Dependence of the volume per atom of Nb3Sn (Pm-3n) on biaxial strain in the (001) plane, with a search for a set value

The aim is to find the biaxial strain in the (001) plane that brings the volume per atom of Nb3Sn (Pm-3n) to 18.24 Å³ within 0.02 Å³, using PET-OMAD-S calculations performed in UPET 0.3.1. The available runs are restricted to the settings 0, +0.5, +1 and +1.5 %.

At 0 %, the first run yields 18.18 Å³. As the current value is too low and stretching a crystal usually gives it more volume, the search moves to +0.5 %. The result there is 18.28 Å³. No setting meets the tolerance. The target of 18.24 Å³ lies between the results for the neighbouring settings 0 % and +0.5 %, but neither is close enough. The nearer of the two is +0.5 %, with 18.28 Å³. Linear interpolation between the two results reaches the target at about +0.30 %.